## A crystal with a chosen density among crystals of space group I4/mmm

I ask which of 9 crystals of space group I4/mmm has a density of 8.08 g/cm³, within 0.30 g/cm³, and calculate the density for one candidate at a time with AM05 in SIESTA 5.4.2.

Known beforehand is the mean atomic mass of each candidate. It is listed here.

| candidate | mean atomic mass (u) |
|---|---|
| Sr2MoO4 | 47.9 |
| InNi3 | 72.7 |
| Hf2Cu | 140.2 |
| LaPd2P2 | 82.7 |
| CaCu2Ge2 | 62.5 |
| CaFe2As2 | 60.3 |
| YIn4N5 | 61.8 |
| Hf2Ag | 155.0 |
| Hf2Au | 184.7 |

For crystals of space group I4/mmm, earlier results show that a higher density mostly comes with a higher mean atomic mass. This guides my choice among the candidates. CaCu2Ge2 comes first and gives 6.12 g/cm³. Too low. I therefore pick LaPd2P2, whose mean atomic mass is higher at 82.7 u, and obtain 8.00 g/cm³. This is the crystal I was looking for.